## Screening crystals of three elements by mean nearest-neighbour distance

Among 12 crystals of three elements, we search for one whose mean nearest-neighbour distance is 2.0305 Å within 0.0400 Å. The candidates are calculated one by one with SevenNet-0, using SevenNet 0.13.0. Each candidate's mean atomic mass is already available and is shown in the table.

```
candidate         structure  mean atomic mass (u)
Ce2InNi2             P4/mbm                102.49
WTeO6                   R32                 50.93
TaVO5                Pmn2_1                 44.56
SiGe5N8                R-3m                 35.95
NaCrTe2                R-3m                 82.55
V2Cu3Sb4           P6_3/mmc                 86.62
SiPbC2                 P3m1                 64.83
MgZn4O5                  Cm                 36.58
AlC2N                P222_1                 16.25
Nb3V3Ga2                R32                 71.37
RbPbI3     cubic perovskite                134.67
ScZn2Ru             Heusler                 69.20
```

In crystals of three elements, as earlier results show, the mean nearest-neighbour distance is mostly larger when the mean atomic mass is higher. This served as our guide in the search.

First we calculate RbPbI3 and obtain 3.4541 Å.

Since the value is too high, the next choice is WTeO6, with a lower mean atomic mass of 50.93 u. Its result is 1.9313 Å.

A straight-line estimate through the latest two results gives a mean atomic mass of about 56.39 u. Of the candidates not yet calculated, SiPbC2 lies nearest, at 64.83 u, and yields 2.0446 Å.

Since this crystal meets the target, we stop here.